## Dependence of the volume per atom of MnCo (WC type) on strain along [0001] under uniaxial stress

Target: volume per atom of MnCo (WC type) equal to 9.82 Å³ (tolerance 0.02 Å³). Varied: strain along [0001] under uniaxial stress. Method: LDA, Quantum ESPRESSO. Calculations are available only at -3, -1.5, 0, +1.5 and +3 %.

At 0 %, the first calculation yields 9.75 Å³. The current value is too low. Since stretching a crystal usually gives it more volume, the next setting is +3 %, which gives 9.92 Å³. From the last two points, a straight line predicts the target at about +1.2 %. Running at +1.5 %, the nearest available value, gives 9.83 Å³. This is within the tolerance, and the search ends.